## Identification of a crystal with a specified volume per atom among crystals that contain zinc

The objective was a volume per atom of 12.486 Å³, within 0.500 Å³, from one of 9 crystals that contain zinc. Candidates were calculated one after another in VASP 6.6.1 with PBEsol. The candidates and their known mean atomic mass were as follows.

```
candidate      structure  mean atomic mass (u)
HfZnO3               R32                    58
Zn2CuO3               Cm                    40
Zn4Te3O            P-43m                    83
Zn2CdHgS4             P1                    72
BaZnFeH6           F-43m                    29
Mg3Zn4CdO8          P3m1                    36
Zn2TeSe           Pmc2_1                    84
Mg2ZnHgSe4          P4mm                    79
Mg5Zn3Cd2Te10         Pm                    91
```

Earlier results for crystals that contain zinc showed that those with a higher mean atomic mass mostly had a larger volume per atom. This trend was used to choose the next candidate.

A first calculation for Mg5Zn3Cd2Te10 returned 31.878 Å³. Since the value exceeded the target, BaZnFeH6 was chosen for its lower mean atomic mass of 29 u. The result was 10.134 Å³. By linear estimate, the target corresponded to a mean atomic mass of about 36 u. Mg3Zn4CdO8 was the closest remaining match at 36 u and gave 12.344 Å³. This crystal fulfilled the target, 12.486 Å³, and the search ended after three runs.